The aim here is to find the share of Hf replaced by Zr at which the band gap of Hf3Se2S4 (C2/m) reaches 0.452 eV, within 0.007 eV. This is done with calculations using PBE+D3(BJ) in the unnamed code. Calculations can only be carried out at the following settings: 0, 33.3, 66.7 and 100 %.

The first run, at 66.7 %, gives 0.471 eV. The result lies above the target, but with only one run it is not clear which way to move. A second run at 100 % gives 0.452 eV. The result is within the tolerance, so the search is complete after two runs.